Which crystal, of 12 crystals of four elements, reaches a maximum zone-centre phonon frequency without LO shift of 734 cm⁻¹, within 20 cm⁻¹? Candidates are calculated singly with PBEsol in the unnamed plane-wave code.

Below is the volume per atom for each candidate, as found in earlier calculations.

| candidate | structure | volume per atom (Å³) |
|---|---|---|
| TaSn2BiO6 | P4/mmm | 14.803 |
| AlGaIn2As4 | P-4m2 | 25.311 |
| Cd5TeSeS3 | R3m | 27.101 |
| Ba2InAsO6 | P4/mmm | 13.532 |
| ZrTi2Pb3O9 | Cmmm | 12.810 |
| Cu3PSe2S2 | C2 | 18.301 |
| SiGePb2O8 | Cmm2 | 11.150 |
| AlIn2SbP2 | P3m1 | 26.540 |
| Mg2Zn5Te6S | R3m | 28.030 |
| Cu6Hg3As4S12 | R3 | 19.845 |
| ZrHfNb2N4 | P-6m2 | 10.975 |
| ZrHfSn2O6 | P4/mmm | 13.962 |

Among crystals of four elements, a larger volume per atom has mostly gone with a lower maximum zone-centre phonon frequency without LO shift in earlier results. The choice follows this trend.

The search starts with AlIn2SbP2, which gives 419 cm⁻¹. That is too low, so the next candidate has a smaller volume per atom: TaSn2BiO6, at 14.803 Å³. It gives 731 cm⁻¹. This crystal meets the target of 734 cm⁻¹, and the search ends after two runs.